At which biaxial strain in the (111) plane does the in-plane stress of InSb (zinc blende) come to 0.71 GPa, to within 0.20 GPa? This question is addressed through PBE+D4 calculations carried out in CP2K. The runs are restricted to -2, -1, +1 and +2 %, and no other settings are available.

The initial run was made at +2 % and produced 1.60 GPa. The value obtained so far is too high. Since more stretching needs more tensile stress, the next run was made at +1 %, which gives 0.81 GPa. The tolerance is met, and the search is accordingly closed.